The question is at which biaxial strain in its plane the minimum direct gap of CdPbO2 (single layer) comes to 2.897 eV to within 0.010 eV. It is answered by calculations with PBEsol in GPAW. Calculations can be carried out at the following settings only: -2, -1, 0, +1 and +2 %.

First setting: −2 %. Result: 2.722 eV.

Since the result at the extreme setting was already too low, the search continues on the one remaining side with −1 %, which gives 2.797 eV.

Estimate (straight line through the last two runs): about +0.3 %. Next run at 0 %, nearest available. Result: 2.853 eV.

The last two runs, joined by a straight line, place the target at about +0.8 %. At +1 %, the nearest setting available, the result is 2.890 eV.

The result agrees with the target of 2.897 eV to within the tolerance, so the search is complete after four runs.